The question addressed is which of 13 crystals of space group P3m1 has a mean nearest-neighbour distance of 2.5183 Å, within 0.0300 Å. The mean nearest-neighbour distance is calculated one candidate at a time with r2SCAN in VASP.

For all candidates, the mean atomic mass is known in advance. The values are given in the following table.

\begin{tabular}{lr}
\hline
candidate & mean atomic mass (u) \\
\hline
TiMoSiGe & 61 \\
Si4GeSn3 & 68 \\
Si11Sn & 36 \\
Mg2Hg4Se3S3 & 99 \\
Ta2Nb5VN8 & 62 \\
LaAlInN3 & 54 \\
Mg2ZnCdO4 & 36 \\
CoNiIrSi6 & 53 \\
Al7BN8 & 19 \\
HfSi2GeTe8 & 111 \\
WMoSi2C4 & 48 \\
Ga2InSb3 & 103 \\
CdHgSnSe3 & 111 \\
\hline
\end{tabular}

For crystals of space group P3m1, it is known from earlier results that a higher mean atomic mass mostly goes with a larger mean nearest-neighbour distance. Candidates are chosen with this in mind.

1. A first calculation was made for LaAlInN3, giving 2.2810 Å.
2. Since the result was too low, Si4GeSn3 was chosen next for its higher mean atomic mass of 68 u. A value of 2.5060 Å was obtained.

With this result, the crystal sought is identified, and the search is stopped.